We want the isotropic strain at which the pressure of Rh (fcc) comes to -23.1 GPa, give or take 3.0 GPa. Calculations with r2SCAN in the unnamed code should tell us. The choice is restricted to the settings we can actually run, which are -3.78, -1.48, -1.04 and +4.03 %.

First up is -1.48 %, giving 14.0 GPa.

So far the result is too high. We know that compressing the lattice raises the pressure, so that points to -1.04 % as the next setting. It gives 9.6 GPa.

From the last two runs, a linear estimate lands at about +2.23 %. The closest setting we can use is +4.03 %. Result: -24.3 GPa.

That result is within the tolerance, which wraps up the search after three runs.

Here is the full list of runs described above, in order:

```
strain (%)  pressure (GPa)
-1.48                 14.0
-1.04                  9.6
4.03                 -24.3
```